Problem: find the pressure for which the calculated minimum direct gap of BaClF (P4/nmm) lies within 0.010 eV of 4.960 eV. Method: LDA, in GPAW. Only the following settings are available for runs: 0, 1.5, 3 and 6 GPa.

We begin at 0 GPa and obtain 5.072 eV. The result at the extreme setting exceeds the target, which leaves settings on a single side. Of these, 3 GPa is the next to run, and it returns 4.957 eV.

This result is close enough to the target of 4.960 eV, and we stop here after two runs. Interpolated between the runs, the value would equal 4.960 eV at roughly 2.92 GPa.